This study searches for the pressure that brings the band gap of MgZn4O5 (I-4m2) to 1.541 eV, to within 0.005 eV, using SCAN calculations in VASP. All crystals were first relaxed with r2SCAN, and the calculations were then performed on the relaxed structures. Runs can be performed at 0, 2.5, 5 and 7.5 GPa, and at no settings in between.

The first run, at 0 GPa, gives 1.478 eV. The opening run sat at one end of the available settings, and the value it produced was too low. The remaining candidates all lie on one side, so 2.5 GPa comes next. Its result is 1.510 eV. From the last two runs, a linear estimate puts the target at about 4.9 GPa. The closest setting available is 5 GPa, and there the result is 1.541 eV. The value is close enough to the target, and the search ends after three runs.